The question is which of 10 crystals of two elements has a c-axis product of resistivity and mean free path of 133.0 ×10⁻¹⁶ Ω m², within 4.0 ×10⁻¹⁶ Ω m². I calculate the c-axis product of resistivity and mean free path with optB88-vdW in SIESTA, one candidate at a time.

I collected the volume per atom of the candidates from earlier calculations in the following table.

\begin{tabular}{lrr}
\hline
candidate & structure & volume per atom (Å³) \\
\hline
CaSi2 & R-3m & 22.7 \\
PtRu & P4/mmm & 14.8 \\
AgPd & WC type & 16.5 \\
Cu2Pt & CdI2 type & 13.4 \\
TaAl & P4/mmm & 16.9 \\
NbS2 & R-3m & 20.1 \\
Ag2Pt & CdI2 type & 16.9 \\
TaS2 & R-3m & 20.0 \\
CuAg & WC type & 15.1 \\
ZrH2 & I4/mmm & 9.2 \\
\hline
\end{tabular}

I picked the candidate using earlier results for crystals of two elements, where the c-axis product of resistivity and mean free path is mostly larger when the volume per atom is larger. Starting with ZrH2, I obtain a c-axis product of resistivity and mean free path of 18.5 ×10⁻¹⁶ Ω m². The value lies below the target, which points to a larger volume per atom. The next candidate is TaS2, with 20.0 Å³, and it yields 131.1 ×10⁻¹⁶ Ω m². I stopped after two runs, since TaS2 gives 131.1 ×10⁻¹⁶ Ω m² and so meets the target.